The aim is to find the share of Nb replaced by Ta at which Nb3AsP2 (Cm) has a formation energy of -0.96 eV/atom, to within 0.01 eV/atom. Runs are made with PBEsol in GPAW. Possible runs are restricted to the settings 0, 33.3, 50, 83.3 and 100 %.

The first run, at 0 %, gives -0.99 eV/atom.

Next run: 33.3 %, which gives -0.96 eV/atom. It was chosen because the first run used a setting at one end of the range and gave too low a value, so all remaining candidates lie on one side.

Since this lies within the tolerance, the setting is accepted and the search ends.